At what biaxial strain in the (100) plane is the mean nearest-neighbour distance of HfO2 (Pbca) equal to 2.101 Å, within 0.001 Å? SevenNet-0 calculations in SevenNet 0.13.0 give the answer. The available settings are -0.8, 0, +0.8 and +1.6 %, and no others can be run.

First run: 0 %, result 2.099 Å.

The value so far is too low. Since stretching a crystal usually moves its atoms apart, the next setting is +0.8 %. It gives 2.102 Å.

That result is close enough to 2.101 Å. The search stops after two runs.

By interpolation, 2.101 Å itself corresponds to about +0.533 %.